### Finding a wanted band gap among crystals that contain indium

In this section I look among 8 crystals that contain indium for one whose band gap is 1.9 eV, to within 0.1 eV. Each candidate was calculated in turn with PW91, using GPAW. I did not relax the structures with the method used for the properties but beforehand, with PBEsol. For each candidate the mean atomic mass is already known. It is listed in the following table.

| candidate | structure | mean atomic mass (u) |
|---|---|---|
| In2Ag | I4/mcm | 113 |
| In8SiGeO16 | P-1 | 49 |
| ScGa2InN4 | P-42m | 44 |
| GaIn2As2P | P3m1 | 80 |
| InCuSeS | P3m1 | 72 |
| AlIn2Sb2N | Cm | 86 |
| Sc2GaInO6 | R3 | 37 |
| MgZnIn4O8 | F-43m | 48 |

Earlier results for crystals that contain indium show that those with a higher mean atomic mass mostly have a smaller band gap. I use this to guide the choice of the next candidate.

1. A first calculation, for GaIn2As2P, gives 0.0 eV.
2. The result is below the target. Moving to a lower mean atomic mass, I took Sc2GaInO6, at 37 u, which gives 3.4 eV.
3. A linear estimate from the last two results places the target near a mean atomic mass of 56 u. The closest remaining candidate is In8SiGeO16 (49 u), which gives 1.2 eV.
4. On a linear estimate, the target corresponds to a mean atomic mass of about 45 u. Among the candidates not yet tried, ScGa2InN4 is closest with 44 u. Its result is 1.8 eV.

This crystal is the one sought, and four runs were enough to find it.